Calculations with r2SCAN in VASP are used to find which of 10 crystals that contain cobalt has a mean nearest-neighbour distance of 2.687 Å, within 0.010 Å. They are made for one candidate at a time.

The following table lists the known mean atomic mass of every candidate.

```
candidate        structure  mean atomic mass (u)
Co3Rh           Cu3Au type                  69.9
Hf4CoP              P4/mcc                 134.0
Al4CoNi3              Pmmm                  42.9
AlCoCu        half-Heusler                  49.8
TiAl5CoW            P4/mmm                  53.2
Rb2ZnCoCl6           P-3m1                  50.8
Co2NiPd2Si10          Immm                  44.7
CoAg             NiAs type                  83.4
Co3NiRuSi10           Imm2                  41.2
Mn3GaCo4              Cmmm                  58.8
```

In earlier results for crystals that contain cobalt, the crystals whose mean atomic mass is higher mostly have a mean nearest-neighbour distance that is larger. This trend guides the choice.

First we calculate TiAl5CoW, which gives 2.635 Å. This is too low, so the next candidate should have a higher mean atomic mass: Mn3GaCo4, with a mean atomic mass of 58.8 u. It gives 2.462 Å. With Mn3GaCo4 the value moved the wrong way. The mean atomic mass guides the search, but it does not decide everything, and we carry on. Since the value is too low, the next candidate is CoAg, with a higher mean atomic mass of 83.4 u. Its result is 2.690 Å. The result meets the target of 2.687 Å within the tolerance, and this crystal is the one sought.